For CdSiAs2 (I-42d) we seek the share of As replaced by Sb that brings its Young's modulus to 41.35 GPa, allowing a tolerance of 0.90 GPa. The calculations are run with SevenNet-l3i5 in SevenNet. The settings at which a run can be made are 0, 25, 50, 75 and 100 %, and none besides.

The first run, at 0 %, gives 53.02 GPa.
The opening run, at an extreme setting, gave too high a value. That leaves settings on a single side. Next is 25 %, with a result of 46.92 GPa.
A linear estimate from the last two runs puts the target at roughly 48 %. The nearest setting we can use is 50 %, and there the result is 40.86 GPa.
This is within the tolerance, so the search stops here.